# Finding the right elastic constant C12 among crystals of space group R-3m

Task: among 9 crystals of space group R-3m, find one with an elastic constant C12 of 25 GPa to within 2 GPa. Candidates are calculated one after another with PET-MAD-S 1.6+D3(BJ) in UPET 0.3.1.

Below is the mean nearest-neighbour distance per candidate, as found in earlier calculations.

```
candidate	mean nearest-neighbour distance (Å)
RbLaF4	2.44
MgCl2	2.50
KLuS2	2.80
MgI2	2.91
MgBr2	2.67
AgHF2	1.46
La2SeCl2F2	2.69
Sb2Te3	3.02
ScInN2	2.26
```

In earlier results for crystals of space group R-3m, those with a larger mean nearest-neighbour distance mostly showed a lower elastic constant C12. So we lean on the mean nearest-neighbour distance when choosing.

First candidate: La2SeCl2F2, with an elastic constant C12 of 62 GPa. The last result is above the target, so the search moves to a larger mean nearest-neighbour distance. MgI2, with 2.91 Å, gives 13 GPa. Linear estimate: a mean nearest-neighbour distance of about 2.86 Å. The nearest remaining candidate is KLuS2 at 2.80 Å, which gives 26 GPa. This one fits 25 GPa within the tolerance, so the search ends here after three runs.